The density of states near the Fermi level of 8 films that contain scandium is calculated one candidate at a time, with PBEsol in Quantum ESPRESSO 7.5, until one reaches 0.214 states/eV per atom within 0.040 states/eV per atom.

Earlier calculations provide the mean nearest-neighbour distance listed below for each candidate.

| candidate | crystal structure | film | mean nearest-neighbour distance (Å) |
|---|---|---|---|
| ScN(110) | rock salt | 11.1 Å | 2.153 |
| YSc2(11-20) | R-3m | 5.0 Å | 3.074 |
| ScInCu2(110) | Heusler | 4.5 Å | 2.660 |
| Sc3CoC4(100) | Immm | 5.1 Å | 1.815 |
| ScCd(110) | CsCl type | 12.3 Å | 3.001 |
| ScZrCu2(110) | P4/mmm | 6.8 Å | 2.686 |
| ScTaAl2(100) | Pmn2_1 | 7.6 Å | 2.731 |
| SrScSi2Sn2(010) | Amm2 | 6.4 Å | 2.830 |

For films that contain scandium, earlier results link a larger mean nearest-neighbour distance to a higher density of states near the Fermi level in most cases. The choice follows this rule.

ScCd(110) is calculated first and gives 1.226 states/eV per atom.

The value lies above the target, so ScN(110) is chosen for its smaller mean nearest-neighbour distance, 2.153 Å. It yields 0.073 states/eV per atom.

The result lies below the target, so ScInCu2(110) is tried next, as its mean nearest-neighbour distance is larger (2.660 Å). It gives 0.653 states/eV per atom.

The three runs ended without a result for 0.214 states/eV per atom. No untried candidate has a mean nearest-neighbour distance between 2.153 Å and 2.660 Å, the range in which the results and the search rule place the wanted crystal. The closest was ScN(110), with 0.073 states/eV per atom.